We look for a crystal with an effective electron mass of 0.42 mₑ, allowing 0.03 mₑ. There are 14 candidates, all crystals that contain silicon. The calculations use PBE in GPAW, one candidate at a time. Earlier calculations give the minimum direct gap of each candidate. The table lists them.

\begin{tabular}{lrr}
\hline
candidate & structure & minimum direct gap (eV) \\
\hline
SiGeSn2O8 & Pm & 1.221 \\
Si2GeN4 & R3m & 2.568 \\
SiSn2PbO8 & C2 & 1.094 \\
SnSiO4 & F222 & 2.524 \\
ScTaPd2Si2 & R3m & 1.266 \\
Si4GeSnN8 & Pm & 2.675 \\
SnSiO4 & P-42\_1m & 1.770 \\
HfSiGe2O8 & P-1 & 2.110 \\
SiSn3O8 & Immm & 1.278 \\
SiPbB2O6 & R-3 & 4.639 \\
SrGaSiH & P3m1 & 1.044 \\
Si2PbN4 & I-42d & 1.039 \\
SiAs2O7 & P6\_3/m & 2.896 \\
SiGe2Sn3O12 & P2 & 2.284 \\
\hline
\end{tabular}

Earlier results for crystals that contain silicon help here. In these, the effective electron mass is mostly larger when the minimum direct gap is larger.

We begin with SiPbB2O6 and get 1.45 mₑ.

The value is too high. A smaller minimum direct gap should help, so we try SnSiO4 (P-42_1m) (1.770 eV). It gives 0.26 mₑ.

Draw a straight line through the last two results. It meets the target at a minimum direct gap of about 2.156 eV. So we try HfSiGe2O8, whose minimum direct gap is 2.110 eV. It gives 0.33 mₑ.

From the last two results, a straight line points to a minimum direct gap near 2.547 eV. Si2GeN4 is nearest among the rest, at 2.568 eV. It gives 0.38 mₑ.

A straight line through the last two results puts the target at a minimum direct gap of about 2.934 eV. Of those left, SiAs2O7 comes nearest, with 2.896 eV. It gives 0.60 mₑ.

Linear estimate for the minimum direct gap: about 2.628 eV. Nearest remaining candidate: Si4GeSnN8, with 2.675 eV. Result: 0.44 mₑ.

So this is the crystal we wanted. It meets 0.42 mₑ.